**Matching a set volume per atom for GaN (zinc blende) by varying the share of Ga replaced by B**

This entry records a search for the share of Ga replaced by B that brings the volume per atom of GaN (zinc blende) to 11.387 Å³, with a tolerance of 0.300 Å³. Each run uses PBEsol in VASP. Calculations are available only at 0, 25, 50, 75 and 100 %.

A first run at 100 % yields 5.869 Å³. With the first result too low at an end of the range, only one side of the settings was left to try. Setting 50 % came next and yielded 8.358 Å³. The last step went the right way but not far enough, so the next run is at 25 %. It gives 9.759 Å³. This moved towards the target but fell short. A run further on, at 0 %, gives 11.363 Å³. With 11.363 Å³ at 0 %, the target of 11.387 Å³ is reached. In total, four runs were made.